The question is which of 17 crystals of space group R-3m has a Debye temperature of 388.1 K. A tolerance of 20.0 K is allowed. Each candidate is calculated one at a time with PBEsol in VASP. The table gives the mean nearest-neighbour distance for each candidate. These values come from earlier calculations.

\begin{tabular}{lr}
\hline
candidate & mean nearest-neighbour distance (Å) \\
\hline
GaN & 1.74 \\
LuOF & 2.23 \\
MgPd & 2.70 \\
GaCuO2 & 1.88 \\
ZrMoSi2 & 2.53 \\
K3Cu3P2 & 2.65 \\
Zn2GaIn3O8 & 2.04 \\
BaGeF6 & 1.94 \\
Ba2AuClO2 & 2.39 \\
Mg3Zn2O5 & 2.11 \\
MgHf2B6 & 2.02 \\
Rb2KAu3Sb2 & 3.05 \\
Nb2VB6 & 1.96 \\
YTlS2 & 2.84 \\
Cs2Cd2I3Br3 & 3.07 \\
Mg6AsP3 & 2.59 \\
RbLuS2 & 2.83 \\
\hline
\end{tabular}

Earlier results for crystals of space group R-3m show a pattern. Those with a larger mean nearest-neighbour distance mostly have a lower Debye temperature. This guides the choice.

1. We start with Mg3Zn2O5. The result is 675.2 K.
2. The result lies above the target. So we move to a larger mean nearest-neighbour distance. K3Cu3P2, with 2.65 Å, gives 238.9 K.
3. A linear estimate asks for a mean nearest-neighbour distance of about 2.47 Å. Of the remaining crystals, ZrMoSi2 is nearest, with 2.53 Å. This gives 352.1 K.
4. This is too low. So a crystal with a smaller mean nearest-neighbour distance comes next. That is Ba2AuClO2, with a mean nearest-neighbour distance of 2.39 Å. It gives 175.7 K.
5. This result of Ba2AuClO2 runs against the guide. So the mean nearest-neighbour distance is not the only thing that counts. We go on with the search. Since the value is too low, the search moves to a smaller mean nearest-neighbour distance: LuOF (2.23 Å), giving 390.7 K.

The result meets 388.1 K. So this crystal is the answer.